Selecting among crystals that contain carbon by their elastic constant C44

The aim is to find, among 12 crystals that contain carbon, a crystal whose elastic constant C44 is 85.0 GPa to within 7.0 GPa. Candidates were calculated one after another using PBEsol in the unnamed plane-wave code.

Earlier calculations provide the formation energy for every candidate, as given in the following table.

```
candidate  structure  formation energy (eV/atom)
Hf2Ta3C5        R-3m                      -0.849
TiVC             R3m                      -0.581
NbVCS            R3m                      -0.821
TiNbAlC        P-6m2                      -0.705
Hf4CN3        I4/mmm                      -1.706
Si11C           P3m1                       0.164
TiAlC2        P4/mmm                      -0.104
TiMoSiC       P6_3mc                      -0.626
Nb2MoCN2       P-6m2                      -0.767
Ti5NbC3         P31m                      -0.650
Nb2VCN2         I4mm                      -0.941
TaMo2SiC4       P3m1                       0.230
```

Among crystals that contain carbon, a higher formation energy has in earlier results mostly gone together with a lower elastic constant C44, and the search makes use of this.

A first calculation on Hf2Ta3C5 yields 251.0 GPa.

To lower the result, a candidate with a higher formation energy is needed. TaMo2SiC4, at 0.230 eV/atom, gives 68.0 GPa.

Linear estimate from the last two points: target at a formation energy of about 0.130 eV/atom. Closest remaining candidate: Si11C, at 0.164 eV/atom. Result: 56.5 GPa.

With Si11C, the result departed from the target despite the rule of thumb. Other factors besides the formation energy evidently play a part, and the search goes on. The next candidate is TiAlC2, selected for its lower formation energy of -0.104 eV/atom, since the previous value was too low. Its result is 85.9 GPa.

Since the value is within the tolerance, this crystal is identified as the one sought, and no further candidates need to be examined.